**Finding the pressure that gives MgHgTe2 (I-42d) its target volume per atom**

At which pressure does the volume per atom of MgHgTe2 (I-42d) hit 33.22 Å³, within 0.10 Å³? We find out by running r2SCAN+SOC calculations in the unnamed code. Keep in mind that the calculations can only be done at 0, 1, 2 and 3 GPa.

We start at 0 GPa and get 34.43 Å³. So far the result is too high. We know that pressure lowers the volume per atom, so that points to 2 GPa as the next setting. It gives 32.87 Å³. Since 0 GPa and 2 GPa bracket the target, we try 1 GPa, which sits between them, and get 33.60 Å³. No setting hits the target. The target of 33.22 Å³ falls between the results for 1 GPa and 2 GPa, but neither lands within the tolerance. The closest is 2 GPa, at 32.87 Å³. A straight line between the two puts the target at roughly 1.5 GPa.